At which strain along [001] under uniaxial stress does the lattice thermal conductivity at 300 K of C (diamond) reach 2084.2 W/(m K), within 8.0 W/(m K)? This is determined by calculations with PET-OMAD-S in UPET. No settings other than -0.8, 0, +0.8 and +1.6 % can be run.

Run 1, at +0.8 %: 1979.0 W/(m K). The value is below the target. A second run at +1.6 % is made to find the direction and gives 1925.8 W/(m K). A straight line through the last two runs reaches the target at about -0.78 %. The nearest available setting, -0.8 %, gives 2083.4 W/(m K). The result lies within the tolerance of the target, so the search was ended after three runs.